## Identifying one of the crystals that contain scandium with a specified band gap

Among 16 crystals that contain scandium, a crystal with a band gap of 1.77 eV is sought, within a tolerance of 0.20 eV. Each candidate is calculated in turn, with optB88-vdW in SIESTA. For each candidate, the mean nearest-neighbour distance is available from earlier work and is summarised here.

| candidate | mean nearest-neighbour distance (Å) |
|---|---|
| YScIn2N4 (Pmm2) | 2.32 |
| ScAl3In2N6 (P31m) | 1.97 |
| Ba2Sc4ZrHfO12 (Pm) | 2.14 |
| YScIr4 (F-43m) | 2.80 |
| YScAl2O6 (P-3m1) | 1.94 |
| ScAl3 (Cu3Au type) | 2.92 |
| Y6ScInN8 (P2/m) | 2.40 |
| LiScS2 (R-3m) | 2.61 |
| ScAuO2 (P6_3/mmc) | 2.09 |
| La2ScInO6 (R3) | 2.16 |
| LuScCl2O2 (P4mm) | 2.40 |
| LaScAl2O6 (P-3m1) | 1.95 |
| ScAl2InN4 (Cmmm) | 2.19 |
| LiScAl6 (Fm-3m) | 2.90 |
| Sc2GaInO6 (R3) | 2.04 |
| Sc2AlInN4 (Cmmm) | 2.19 |

Among crystals that contain scandium, a larger mean nearest-neighbour distance has in earlier results mostly gone with a smaller band gap, and the selection is made accordingly. Starting with Sc2GaInO6, the result was 2.95 eV. The result exceeds the target. The next candidate is therefore Y6ScInN8, whose mean nearest-neighbour distance is larger at 2.40 Å. Its result was 0.53 eV. The value lies below the target. The next calculation was for Ba2Sc4ZrHfO12, which has a smaller mean nearest-neighbour distance (2.14 Å), and the result was 3.35 eV. The straight line through the two latest results met the target at a mean nearest-neighbour distance of about 2.29 Å, and YScIn2N4, at 2.32 Å, was the nearest candidate left. It gave 1.15 eV. The result falls short of the target. The next candidate is therefore ScAl2InN4, whose mean nearest-neighbour distance is smaller at 2.19 Å. Its result was 1.84 eV. The result matches the target of 1.77 eV, so this is the crystal that was looked for. The search took five runs.